We looked for the pressure at which the mean nearest-neighbour distance of InAs (zinc blende) comes to 2.597 Å, allowing a tolerance of 0.003 Å. Each run used SCAN in VASP. Bear in mind that we can only look at 0, 1.5, 3 and 4.5 GPa, since those are the settings for which runs can be done here.

At 1.5 GPa, the starting point, the result is 2.615 Å.

The value so far is too high. Since pressure usually brings the atoms closer together, the next setting to try is 4.5 GPa, which gives 2.579 Å.

From the last two runs, a linear estimate places the target at about 3.0 GPa. At 3 GPa, the closest available setting, the result is 2.596 Å.

This is within the tolerance of the target, so the search stops here after three runs.